Finding the biaxial strain in the (0001) plane at which Al4CoNi2Ru (R-3m) reaches a target density

Goal: find the biaxial strain in the (0001) plane that gives Al4CoNi2Ru (R-3m) a density of 6.44 g/cm³, to within 0.01 g/cm³. Method: PBE in VASP 6.6.1. Only -1.6, -0.8, 0, +0.8 and +1.6 % can be used as settings.

At +1.6 %, the first run gives 6.29 g/cm³. The value so far is too low. Since stretching a crystal usually lowers its density, the next setting is +0.8 %. It gives 6.37 g/cm³. The last two runs define a straight line. It meets the target at roughly +0.10 %. At 0 %, the nearest setting, we get 6.44 g/cm³. That is close enough to 6.44 g/cm³. We stop here.